Crystals with the Heusler structure with a desired density

Using GPAW with r2SCAN, we screen 14 crystals with the Heusler structure one by one for a density of 6.49 g/cm³ within 0.20 g/cm³. Already known for all candidates is the mean atomic mass, shown below.

<table>
<tr><th>candidate</th><th>mean atomic mass (u)</th></tr>
<tr><td>ScAuHg2</td><td>160.8</td></tr>
<tr><td>Al2CdPd</td><td>68.2</td></tr>
<tr><td>LiZn2Ir</td><td>82.5</td></tr>
<tr><td>MnAlCu2</td><td>52.3</td></tr>
<tr><td>LiGa2Rh</td><td>62.3</td></tr>
<tr><td>Ca2AuN</td><td>72.8</td></tr>
<tr><td>LiAg2Ge</td><td>73.8</td></tr>
<tr><td>LaInAg2</td><td>117.4</td></tr>
<tr><td>NaLi2Bi</td><td>61.5</td></tr>
<tr><td>Li2CuSb</td><td>49.8</td></tr>
<tr><td>NbAlCo2</td><td>59.4</td></tr>
<tr><td>ScNi2Sn</td><td>70.3</td></tr>
<tr><td>MnGaPd2</td><td>84.4</td></tr>
<tr><td>Li2CdSn</td><td>61.2</td></tr>
</table>

The choice is guided by earlier results for crystals with the Heusler structure: those with a higher mean atomic mass mostly have a higher density. The first candidate, Li2CuSb, gives 5.23 g/cm³. This is too low, so a crystal with a higher mean atomic mass follows: Al2CdPd (68.2 u), giving 7.00 g/cm³. A straight line through the last two results puts the target at a mean atomic mass of about 62.9 u. Of the remaining candidates, LiGa2Rh (62.3 u) comes nearest and gives 7.60 g/cm³. The result of LiGa2Rh moved away from the target, against the rule of thumb, so the mean atomic mass is not all that counts. The search continues. Since the value lies above the target, we turn to MnAlCu2, whose mean atomic mass is lower at 52.3 u. It gives 6.67 g/cm³. This crystal fulfils the requirement, and the search is complete after four runs.